Target: a minimum direct gap of 4.28 eV, within 0.20 eV. Candidates: 8 crystals of space group I4_1/amd. Method: LDA in GPAW, one candidate per run. All geometries had been optimized with PBEsol before this work. The table lists the mean atomic mass of each candidate, which is already known.

| candidate | mean atomic mass (u) |
|---|---|
| ScPO4 | 23.3 |
| LiGaO2 | 27.2 |
| SnO2 | 50.2 |
| HfSiO4 | 45.1 |
| VInO4 | 38.3 |
| CaCu2O2 | 39.8 |
| SiO2 | 20.0 |
| NaReO4 | 45.5 |

For crystals of space group I4_1/amd, mean atomic mass and minimum direct gap mostly move in opposite directions in earlier results. A higher mean atomic mass therefore suggests a smaller minimum direct gap.

For SiO2, the first candidate, the minimum direct gap is 6.78 eV. This is too high, so a crystal with a higher mean atomic mass is next: CaCu2O2, with 39.8 u. It gives 1.42 eV. The last two results suggest, by a linear estimate, a mean atomic mass of about 29.2 u. LiGaO2 is closest among those left, at 27.2 u. It yields 3.65 eV. Linear estimate: a mean atomic mass of about 23.6 u. Nearest remaining candidate: ScPO4, at 23.3 u. Result: 4.87 eV. We report a negative result. Based on the data and the selection rule, the sought crystal should have a mean atomic mass from 23.3 u to 27.2 u. The remaining candidates all lie outside this interval. ScPO4 came closest, with 4.87 eV.